# Finding a crystal with a required effective hole mass among crystals that contain sulfur

This section shows how to search a set of 12 crystals that contain sulfur for an effective hole mass of 0.693 mₑ, within 0.050 mₑ. The effective hole mass of each candidate is calculated in turn with LDA in Quantum ESPRESSO 7.5. The crystal structures used here had previously been relaxed with r2SCAN. We start from earlier calculations, which provide the band gap of each candidate. The following table summarizes them.

| candidate | structure | band gap (eV) |
|---|---|---|
| Mg2Zn2SeS3 | Pmm2 | 1.97 |
| Ag2GeS3 | Cmc2_1 | 0.38 |
| Na2GeS3 | Cmc2_1 | 2.19 |
| Zr2Si2SO7 | Cm | 2.72 |
| La2HSeSF | P3m1 | 1.73 |
| Zn4SeS3 | Pmm2 | 1.54 |
| Li2GeS3 | Cmc2_1 | 2.29 |
| Pb5Te2SeS2 | I4mm | 0.57 |
| Hf2Si2SO7 | Cm | 3.32 |
| CaS2 | I4/mmm | 1.01 |
| ZnH2SO5 | P-1 | 4.41 |
| Zn5SeS4 | I-4m2 | 1.62 |

For crystals that contain sulfur, earlier results suggest a simple rule: where the band gap is larger, the effective hole mass is mostly larger as well. We let this rule guide the search. The first candidate is Mg2Zn2SeS3, with a calculated effective hole mass of 0.745 mₑ. The result lies above the target. We therefore turn to La2HSeSF, which has a smaller band gap of 1.73 eV, and obtain 1.168 mₑ. The result for La2HSeSF has moved away from the target, contrary to the rule of thumb. This shows that the band gap is not the only factor that matters. Since the value is too high, the next candidate should have a smaller band gap. We take Pb5Te2SeS2 (0.57 eV) and find 0.304 mₑ. The last two results define a straight line, which reaches the target at a band gap of approximately 1.09 eV. The remaining candidate nearest to this is CaS2, with 1.01 eV, and it gives 0.720 mₑ. Since the value lies within the tolerance, this is the crystal we set out to find. In total the search required four runs.